# The share of S replaced by Se at which CdS (zinc blende) reaches a chosen maximum zone-centre vibration frequency

For CdS (zinc blende), the aim was to find the share of S replaced by Se at which the maximum zone-centre vibration frequency reaches 256.5 cm⁻¹, to within 1.0 cm⁻¹. The calculations were made with PBEsol in VASP 6.6.1. Only the settings 0, 25, 50 and 75 % can be run, and no values in between.

I began at 50 %, which gave 270.8 cm⁻¹. Since the value was too high and the direction was not yet known, I made a second run at 0 %, obtaining 285.7 cm⁻¹. Since the last step led away from the target, I went to the other side, to 75 %, obtaining 256.4 cm⁻¹. With this result the target is met within the tolerance, after three runs.